Which of 13 crystals that contain indium has a mean nearest-neighbour distance of 3.0767 Å, within 0.0400 Å? The mean nearest-neighbour distance is calculated for one candidate at a time with PBE+D3(BJ) in CP2K.

The table lists the known mean atomic mass of every candidate.

```json
[
  {"candidate": "InCuO (C2/c)", "mean atomic mass (u)": 65},
  {"candidate": "InCuGeSe4 (I-4)", "mean atomic mass (u)": 81},
  {"candidate": "In2O3 (Ia-3)", "mean atomic mass (u)": 56},
  {"candidate": "InAg7O4 (P2/m)", "mean atomic mass (u)": 78},
  {"candidate": "In2AsP (P3m1)", "mean atomic mass (u)": 84},
  {"candidate": "In4Bi3Sb (Pmma)", "mean atomic mass (u)": 151},
  {"candidate": "Al2Ga3InN6 (Cm)", "mean atomic mass (u)": 38},
  {"candidate": "Ga2In4As5P (C2)", "mean atomic mass (u)": 84},
  {"candidate": "In5AsP3N (P1)", "mean atomic mass (u)": 76},
  {"candidate": "In2Te3 (R-3m)", "mean atomic mass (u)": 122},
  {"candidate": "AlIn6Sb3As4 (Imm2)", "mean atomic mass (u)": 99},
  {"candidate": "AlInSbAs (Pmm2)", "mean atomic mass (u)": 85},
  {"candidate": "GaInAg2S4 (I-4)", "mean atomic mass (u)": 66}
]
```

Earlier results for crystals that contain indium show that those with a higher mean atomic mass mostly have a larger mean nearest-neighbour distance, which guides the choice of candidates. InCuGeSe4 is taken first and gives 2.4439 Å. Since the value is too low, In2Te3 follows, with its higher mean atomic mass of 122 u. The result is 2.9575 Å. Too low, so the search turns to a higher mean atomic mass, choosing In4Bi3Sb (151 u), which gives 3.0877 Å. This meets the target of 3.0767 Å within the tolerance, so the crystal is the one looked for.